Which of 11 crystals that contain titanium has a formation energy of -2.6662 eV/atom, within 0.0600 eV/atom? We calculate the formation energy one candidate at a time with PBE in VASP.

For each candidate we already know the mean atomic mass, as listed below.

```
candidate          mean atomic mass (u)
HfTi2CN2 (P-3m1)                   52.4
Ti3Sb (Pm-3n)                      66.3
ScTi4TaGa8 (C2/m)                  69.7
Ti2Al2Cu3Ag (Pm)                   56.0
Ti2NbO6 (P-3m1)                    31.6
Ti3WSi4 (Pmm2)                     55.0
TiNi (Cmcm)                        53.3
TiTaVC (R3m)                       72.9
TiCuBi (P6_3/mmc)                 106.8
TiVW2N2 (C222_1)                   82.4
ZrHf2Ti2N5 (R-3m)                  61.4
```

The choice of candidates follows earlier results for crystals that contain titanium, in which those with a higher mean atomic mass mostly show a higher formation energy. Our first calculation, for ScTi4TaGa8, yields -0.4087 eV/atom. The result is too high. Next comes Ti2NbO6, whose mean atomic mass is lower at 31.6 u, and it yields -2.6574 eV/atom. So this crystal is the one we look for, found after two runs.